The aim was a density of 8.17 g/cm³ for ZnHg2Te3 (C2), to within 0.02 g/cm³, by adjusting the biaxial strain in the (100) plane. The calculations used PBEsol in the unnamed plane-wave code. It should be said that the calculations are restricted to -2, -1, 0, +1 and +2 %.

At 0 %, the calculation gives 8.27 g/cm³. Because stretching a crystal usually lowers its density, and the current value is too high, the appropriate next step is +2 %. The run there gives 8.08 g/cm³. Drawing a straight line through the two most recent points puts the target near +1.1 %, so the next run is at +1 %, the closest setting available, and it yields 8.18 g/cm³. This lies within the tolerance, so the search ends here.